Selection of a crystal from crystals of two elements by its Debye temperature

The search is for a crystal among 9 crystals of two elements whose Debye temperature is 399.96 K within 10.00 K. Calculations with PET-OMat-S in UPET 0.3.1 are done for one candidate at a time.

Values of mean atomic mass are known in advance for all candidates and are shown below.

| candidate | structure | mean atomic mass (u) |
|---|---|---|
| Cd3Sb2 | Pn-3m | 116 |
| NiSi2 | fluorite | 38 |
| Fe2Te3 | P-31c | 99 |
| ZrTe | NiAs type | 109 |
| CoAu | P4/mmm | 128 |
| WP2 | P-6m2 | 82 |
| SiC | NiAs type | 20 |
| Na9Pb4 | Cmcm | 80 |
| Ni2Rh | CdI2 type | 73 |

For crystals of two elements, earlier results show that a higher mean atomic mass mostly goes with a lower Debye temperature. This was used to guide the choice.

The first candidate is ZrTe, for which a Debye temperature of 324.57 K is obtained.

To bring the result up, Fe2Te3 was tried, having a lower mean atomic mass of 99 u. It gives 266.40 K.

Contrary to the rule of thumb, Fe2Te3 moved the result away from the target. Mean atomic mass alone does not decide the outcome, and the search goes on. As the result is below the target, Na9Pb4 was chosen next for its lower mean atomic mass (80 u). This gives 134.30 K.

Against expectation from mean atomic mass, the result for Na9Pb4 is further off. Thus mean atomic mass is not all that counts, and the search proceeds. As the result is below the target, NiSi2 was chosen next for its lower mean atomic mass (38 u). This gives 406.51 K.

This crystal is thus the one that was sought, found after four runs.